The aim is to find the pressure that brings the density of Ta (bcc) to 17.77 g/cm³ within 0.06 g/cm³. We calculate this with EAM in LAMMPS. We compute this quantity only at 0, 4, 8, 12 and 16 GPa.

Starting at 0 GPa, we obtain a value of 16.66 g/cm³. So far the value is too low. The known trend that pressure raises the density points toward 8 GPa, and the run there produces 17.30 g/cm³. From a linear estimate, the target lies at about 13.9 GPa. The nearest setting we can use is 12 GPa, and it yields 17.60 g/cm³. Drawing a straight line through the two latest results places the target at about 14.3 GPa. At the nearest setting, 16 GPa, we find 17.88 g/cm³. Between 12 GPa and 16 GPa, two adjacent settings, the result passes through the target of 17.77 g/cm³ without either run landing within the tolerance. The better of the two is 16 GPa, at 17.88 g/cm³. A linear estimate puts the crossing at roughly 14.4 GPa.